This experiment determines, with rev-vdW-DF2 in VASP, the biaxial strain in the (001) plane at which GeTe (Pnma) has a minimum direct gap within 0.010 eV of 0.511 eV. The protocol allows calculations at -1, 0, +1 and +2 % and at no intermediate or further settings.

First setting: 0 %. Result: 0.388 eV. With the result below the target and only one point available, a probe at +1 % follows and yields 0.509 eV. This is within the tolerance, and the search ends.